Target for this series: a minimum optical phonon frequency of 173 cm⁻¹ for TaAlRu2 (Heusler), within 1 cm⁻¹, by adjusting the pressure. Calculations are done with PBE in SIESTA. It should be recorded that runs were possible at 0, 5, 10 and 15 GPa and at no other settings.

At 15 GPa, the result was 194 cm⁻¹. Because the first run was made at the extreme setting and its result was too high, the search can proceed in one direction only. The run at 10 GPa followed and gave 189 cm⁻¹. The direction was correct but the step too small. Continuing to 0 GPa gave 173 cm⁻¹. The result agrees with the target of 173 cm⁻¹ within the tolerance, so no further runs are needed. The search took three runs.